# Matching a required minimum direct gap within crystals that contain tin

Of 12 crystals that contain tin, which reaches a minimum direct gap of 3.19 eV, within 0.10 eV? Calculations with HSE06@PBE in GPAW answer this, one candidate at a time. All calculations used structures relaxed earlier with PBE. Each candidate is listed with its known mean atomic mass:

```
candidate,mean atomic mass (u)
TaSn2BiO6 (Fm-3m),72
SiSn (zinc blende),73
GeSnSe2 (Cm),87
SiGeSn2O8 (Imm2),39
Ba3ZrSn2O9 (Cmmm),59
ZnSnO2 (R3m),54
Ca3ZrSn2O9 (Cmmm),40
SnCO4 (I-4),32
ZrSnPb2O6 (P4/mmm),72
SiSnC2 (P-4m2),43
WSnO5 (Pmn2_1),55
Si2SnS6 (C2),41
```

Among crystals that contain tin, those with a higher mean atomic mass have mostly had a smaller minimum direct gap in earlier results, and the search uses this.

The search starts with Si2SnS6, which gives 2.57 eV. The result lies below the target, so SiGeSn2O8 is tried next, as its mean atomic mass is lower (39 u). It gives 3.15 eV. The result is within the tolerance. This crystal is the one sought, found after two runs.